**Which of the films that contain nickel has the wanted ionisation energy**

Candidates are 8 films that contain nickel. Want ionisation energy at 6.654 eV, within 0.100 eV. r2SCAN+rVV10 in the unnamed code, one at a time.

Known from earlier runs: the band gap of each candidate. See the table.

| candidate | crystal structure | film | band gap (eV) |
|---|---|---|---|
| TiNiGe(110) | half-Heusler | 11.9 Å | 0.283 |
| BaNiF6(11-20) | R-3m | 11.0 Å | 1.861 |
| MgNiO3(0001) | R-3 | 4.5 Å | 1.854 |
| LaNiBi(110) | half-Heusler | 4.7 Å | 0.691 |
| Y2ZnNiO6(11-20) | R-3 | 10.9 Å | 0.871 |
| NbNiO4(001) | P2/c | 9.9 Å | 0.574 |
| SrNiO3(10-10) | P6_3mc | 18.5 Å | 1.603 |
| HfNiGe(110) | half-Heusler | 8.2 Å | 0.166 |

Earlier results on films that contain nickel: band gap and ionisation energy mostly rise together. A larger band gap usually means a higher ionisation energy. This guides which candidate to try.

Started with HfNiGe(110). Got 4.226 eV. Under target, so larger band gap next. Candidate Y2ZnNiO6(11-20), band gap 0.871 eV. Result: 6.635 eV. This is the crystal we were looking for. The search ends.